**Which biaxial strain in the (001) plane gives the target density for VAl3 (I4/mmm)**

Using GPAW with LDA, I looked for the biaxial strain in the (001) plane at which the density of VAl3 (I4/mmm) came to 3.82 g/cm³, allowing a deviation of 0.01 g/cm³. The set of settings open to calculation was 0, +1.2, +2.4 and +3.6 %, and nothing else.

I started at +3.6 %, which gave 3.68 g/cm³.

Since stretching a crystal usually lowers its density and the current value was too low, the next run went to +2.4 %. That run gave 3.75 g/cm³.

Drawing a straight line through the last two results put the target at roughly +1.2 %, so I ran the closest available setting, +1.2 %. It gave 3.82 g/cm³.

The result was within the tolerance, which ended the search after three runs.

For reference, these were all the runs, in the order they were done:

| strain (%) | density (g/cm³) |
|---|---|
| 3.6 | 3.68 |
| 2.4 | 3.75 |
| 1.2 | 3.82 |